Target: density of 8.30 g/cm³ (tolerance 0.30 g/cm³). Candidates: 11 crystals of space group I4/mmm. Method: PET-OMat-S, UPET, one candidate per run. Each candidate is listed with its known mean atomic mass.

| candidate | mean atomic mass (u) |
|---|---|
| CaAl2 | 31.35 |
| Na5Sr2Bi3 | 91.71 |
| LaPd2As2 | 100.32 |
| In8CoCuPd2 | 104.49 |
| NiAuSn | 124.79 |
| CeAg2Si2 | 82.41 |
| Hf4As4C | 113.96 |
| Fe4CoPt3 | 108.44 |
| BaCrSb2 | 108.21 |
| Ca2Sb | 67.31 |
| LaMg2Zn2 | 63.66 |

Trend used for selection, valid for crystals of space group I4/mmm: a higher mean atomic mass usually goes with a higher density, according to earlier results.

Candidate 1: NiAuSn, result 11.60 g/cm³. The value is too high. LaPd2As2, whose mean atomic mass is lower at 100.32 u, is calculated next and gives 8.36 g/cm³. The result matches 8.30 g/cm³, so this crystal is the one sought. The search ends after two runs.